Selecting from crystals that contain magnesium by minimum direct gap

Target: a minimum direct gap of 5.0 eV, within 0.1 eV. Candidates: 8 crystals that contain magnesium. Method: PBE in VASP, one candidate per run. Known values of mean nearest-neighbour distance from earlier calculations:

| candidate | mean nearest-neighbour distance (Å) |
|---|---|
| Mg2Cd3TeSe4 (Cm) | 2.65 |
| Mg2HfSiO6 (R3) | 1.90 |
| MgSn2O5 (Cmcm) | 2.04 |
| MgZnGe2O4 (Pm) | 1.93 |
| NaLaMgMoO6 (F-43m) | 2.10 |
| Mg4Zn3O7 (R3m) | 2.13 |
| Mg2SiSnAs4 (C2) | 2.49 |
| YMg2NbO6 (Cc) | 1.97 |

In earlier results for crystals that contain magnesium, a smaller minimum direct gap mostly comes with a larger mean nearest-neighbour distance. Candidates are chosen with this in mind.

First, YMg2NbO6: the minimum direct gap is 3.6 eV. Below the target, the search moves to a smaller mean nearest-neighbour distance and takes Mg2HfSiO6 (1.90 Å). This gives 4.9 eV. This is the crystal sought. In total, two runs were made.